The aim is to find, among 9 crystals of space group Cm, one with a band gap of 0.85 eV (tolerance 0.05 eV). Candidates are calculated one by one using HSE06@PBE in GPAW. Geometry relaxation was done separately with PBEsol, and the resulting structures were used as they stood.

The table below gives the known mean atomic mass for every candidate.

```
candidate    mean atomic mass (u)
Al2Ga4SbAs5                    69
Cs3Bi7Se12                    128
Na2In2Se3S                     68
Al6As5P                        47
Al2AsP                         40
In4N3Cl3                       61
CsNa3Se6                       68
Zn2SeS                         60
Al5Sb3AsP                      61
```

Earlier results for crystals of space group Cm show that those with a higher mean atomic mass mostly have a smaller band gap, and this guided the choice of candidates. Al2AsP is calculated first and gives 2.12 eV. The value is above the target, so Al2Ga4SbAs5 is chosen for its higher mean atomic mass of 69 u. Its result is 0.88 eV. This crystal meets the target within the tolerance, and the search finished after two runs.